I am searching for the strain along [110] under uniaxial stress that brings the volume per atom of AlBSb2 (P-4m2) to 24.093 Å³, within 0.020 Å³. Each run is a PBE calculation in CP2K. My runs have to be done at one of -1.2, 0, +1.2 and +2.4 %.

Run 1 at -1.2 %: 23.970 Å³.

Result is too low. From physics, stretching a crystal usually gives it more volume. Next I ran +1.2 %, and it gave 24.209 Å³.

A straight line through the last two runs reaches the target at about 0.0 %. The nearest setting available is 0 %, which gives 24.087 Å³.

Good enough: the result is within tolerance, and I made three runs in total.